Calculations with SevenNet-0, run in SevenNet, are made one candidate at a time to find which of 8 crystals that contain hafnium reaches a mean nearest-neighbour distance of 2.032 Å, within 0.008 Å.

The candidates and their known values of the mean atomic mass are given below.

```
candidate  structure  mean atomic mass (u)
HfZnO3           R3c                    58
HfTi2N3        P-3m1                    53
Hf3SnO8        P-4m2                    65
HfTi3N4         Cmmm                    47
HfSi2N4        I-42d                    42
Ca2ZrHfO6     P4/mmm                    45
Hf2TiN3          R32                    74
Zr2HfCN2       P-3m1                    67
```

Within crystals that contain hafnium, those with a higher mean atomic mass have mostly shown a larger mean nearest-neighbour distance in earlier results, and this guides the search.

First in line is Hf3SnO8, with a calculated value of 2.058 Å. Since the value is too high, we turn to HfZnO3, with a lower mean atomic mass of 58 u. The result is 2.030 Å. This is the crystal that was sought, and no further candidates need to be checked.